At what biaxial strain in the (100) plane does the strain normal to the plane of Mg2SiSnAs4 (I-4) reach 2.263 %, within 0.200 %? We answer this with LDA calculations in GPAW. The settings open to us are limited to -2, -1, +1 and +2 %.

The run at +2 % comes out at -2.295 %. At this stage the value is too low. Given that a crystal that is stretched in a plane usually gets thinner across it, the next setting is -1 %, at 1.104 %.

From the last two runs, a linear estimate gives roughly -2.0 %. The run at -2 %, the closest available, yields 2.183 %. Close enough to 2.263 %, so the search is complete.